Matching a target effective electron mass within crystals of three elements

This search goes through 10 crystals of three elements to find one with an effective electron mass of 0.519 mₑ, within 0.020 mₑ. The effective electron mass is calculated for one candidate at a time, using AM05 in Quantum ESPRESSO. Before these calculations, all structures were relaxed with PBEsol. The table below lists the band gap for each candidate, as found in earlier calculations.

| candidate | structure | band gap (eV) |
|---|---|---|
| Si2GeO6 | C2 | 4.75 |
| Si3GeO8 | C2 | 4.84 |
| ScInO3 | R3c | 2.85 |
| Al2GaSb3 | Imm2 | 0.77 |
| MgCd4Te5 | R3m | 0.94 |
| MgZnO2 | Pm | 1.63 |
| AsP2N5 | Cm | 2.41 |
| K2PdC2 | P-3m1 | 1.41 |
| NaBCl4 | Cmcm | 5.63 |
| BeCd4Te5 | R3m | 0.96 |

Earlier results for crystals of three elements show that those with a larger band gap mostly have a larger effective electron mass. We use that to pick the next candidate.

Starting with MgCd4Te5, we get 0.082 mₑ.

That is too low, so we pick a crystal with a larger band gap next: Si2GeO6, whose band gap is 4.75 eV. It gives 0.531 mₑ.

This is close enough to the target of 0.519 mₑ, so the search ends with this crystal after two runs.